This search looks for the thickness of a hydrogen-capped film with (10-11) faces that brings the ionisation energy of C (R-3) to 4.8 eV, with a tolerance of 0.1 eV, using r2SCAN calculations run in GPAW 26.7.0. Only the settings 3.9, 7.1, 10.2 and 13.4 Å were available for the runs.

Starting at 7.1 Å, we obtain 4.3 eV. The value is below the target. Since one run alone does not indicate the direction, we try 13.4 Å, which gives 4.0 eV. The last step went the wrong way, so the next run is at 3.9 Å, on the other side. It gives 4.8 eV. This lies within the tolerance, which completes the search.